Candidates: 11 films that contain sodium. The ionisation energy of each is calculated in turn with PBEsol in VASP until one reaches 4.8 eV within 0.1 eV. The geometries used here come from an earlier relaxation with PBE. Candidate band gaps from earlier calculations are tabulated below.

```json
[
  {"candidate": "NaS(10-10)", "crystal structure": "P-62m", "film": "17.7 Å", "band gap (eV)": 0.28},
  {"candidate": "RbNaTiF6(110)", "crystal structure": "F-43m", "film": "12.0 Å", "band gap (eV)": 4.28},
  {"candidate": "Na2LaLuS4(010)", "crystal structure": "C2/m", "film": "10.1 Å", "band gap (eV)": 2.05},
  {"candidate": "NaSrP(10-10)", "crystal structure": "P-62m", "film": "20.0 Å", "band gap (eV)": 0.61},
  {"candidate": "Na3AsS4(001)", "crystal structure": "P-42_1c", "film": "7.2 Å", "band gap (eV)": 2.15},
  {"candidate": "Na2LiGaAs2(110)", "crystal structure": "Cmce", "film": "13.9 Å", "band gap (eV)": 0.68},
  {"candidate": "NaBiO2(001)", "crystal structure": "C2/c", "film": "4.8 Å", "band gap (eV)": 2.33},
  {"candidate": "RbNaICl(110)", "crystal structure": "P4mm", "film": "9.7 Å", "band gap (eV)": 3.83},
  {"candidate": "Na3HF2(100)", "crystal structure": "C2/m", "film": "5.0 Å", "band gap (eV)": 3.22},
  {"candidate": "NaAlO2(010)", "crystal structure": "Pna2_1", "film": "3.5 Å", "band gap (eV)": 2.58},
  {"candidate": "NaMgAs(001)", "crystal structure": "P4/nmm", "film": "21.6 Å", "band gap (eV)": 0.94}
]
```

Earlier results for films that contain sodium show that a larger band gap mostly goes with a higher ionisation energy. This guides the choice among films that contain sodium. Starting with NaS(10-10), the calculated ionisation energy is 3.8 eV. The result is below the target, so the next candidate has a larger band gap: NaMgAs(001), at 0.94 eV. It gives 3.0 eV. Against the rule of thumb, NaMgAs(001) moved the result away from the target. The band gap does not determine the outcome alone. The search goes on. To raise the value, a crystal with a larger band gap is taken: NaAlO2(010), at 2.58 eV. Its result is 5.4 eV. A straight line through the last two results places the target at a band gap of about 2.17 eV. Of the remaining candidates, Na3AsS4(001) is nearest, at 2.15 eV, and gives 6.2 eV. The result for Na3AsS4(001) moved away from the target, contrary to the rule of thumb. The band gap is therefore not the only factor. The search continues. Since the value exceeds the target, Na2LaLuS4(010) is chosen next for its smaller band gap of 2.05 eV. Result: 4.7 eV. This crystal meets the target of 4.8 eV within tolerance. The search ends after five runs.